**Screening of crystals of space group P2_13 for a target density**

The aim of this search is to identify, among 12 crystals of space group P2_13, one whose density equals 15.6 g/cm³ to within 0.4 g/cm³. Each candidate was calculated individually with the unnamed plane-wave code at the PBE level.

The candidates and their known mean atomic mass are as follows.

| candidate | mean atomic mass (u) |
|---|---|
| Ti | 47.9 |
| MoSb | 108.9 |
| RhSi | 65.5 |
| NaSc | 34.0 |
| FeGe | 64.2 |
| MoS | 64.0 |
| CuAu | 130.3 |
| Na3SbTe3 | 81.9 |
| GaMo | 82.8 |
| SrB | 49.2 |
| InSe | 96.9 |
| WBi | 196.4 |

The choice of the next candidate draws on earlier results for crystals of space group P2_13, in which a higher mean atomic mass was mostly accompanied by a higher density.

Starting with Na3SbTe3, the calculated density is 4.2 g/cm³.

The value lies below the target. The next candidate, CuAu, has a higher mean atomic mass of 130.3 u and yields 14.0 g/cm³.

The result is under the target, so we moved to WBi, a crystal with a higher mean atomic mass (196.4 u). Its value is 15.5 g/cm³.

This crystal meets the requirement, and no further candidates were examined.